Among 12 crystals of space group P4/mmm, a crystal with a longitudinal speed of sound of 3.76 km/s, within 0.20 km/s, was sought. The longitudinal speed of sound was calculated for one candidate at a time with PBEsol in Quantum ESPRESSO.

Values of the mean nearest-neighbour distance from earlier calculations are collected below for all candidates.

| candidate | mean nearest-neighbour distance (Å) |
|---|---|
| BaPbSe2 | 3.172 |
| CaPbSe2 | 2.997 |
| Mg4GePb | 2.826 |
| MgZr2IN3 | 2.299 |
| SrPbSe2 | 3.075 |
| BaPbF4 | 2.587 |
| RbCu4S3 | 2.429 |
| SrFeO2 | 2.086 |
| TiGa | 2.773 |
| YSc2InN4 | 2.313 |
| TiNbPC | 2.328 |
| Mg2SeS | 2.659 |

The choice of candidates relied on earlier results for crystals of space group P4/mmm, in which the longitudinal speed of sound is mostly lower where the mean nearest-neighbour distance is larger.

Starting with MgZr2IN3, the longitudinal speed of sound comes out as 5.67 km/s. Since the value exceeds the target, Mg2SeS was taken next because of its larger mean nearest-neighbour distance of 2.659 Å. The result is 6.22 km/s. The result for Mg2SeS moved away from the target, contrary to the rule of thumb, so the mean nearest-neighbour distance alone does not determine the outcome. The search was continued. To lower the result, a candidate with a larger mean nearest-neighbour distance was selected: BaPbSe2, with 3.172 Å. It gives 3.41 km/s. The linear estimate from the last two results is a mean nearest-neighbour distance of about 3.108 Å. The closest remaining candidate is SrPbSe2, with 3.075 Å, and it yields 3.62 km/s. This crystal is the one sought, and the search ends after four runs.